This entry documents a search for the share of Se replaced by Te at which SnPbSeS (R3m) attains a lattice parameter c of 7.2578 Å (tolerance 0.0090 Å), using PBEsol in VASP 6.6.1. Results exist for the settings 0, 33.3, 66.7 and 100 % only. Intermediate settings were not computed.

Starting at 33.3 %, the value obtained is 7.3197 Å. The value is too high, and a single point does not indicate the direction of change. A second run at 66.7 % gives 7.3920 Å. From the last two points, a linear estimate puts the target at roughly 5 %. The nearest setting is 0 %, where the result is 7.2547 Å. The search therefore ends, having required three runs in total.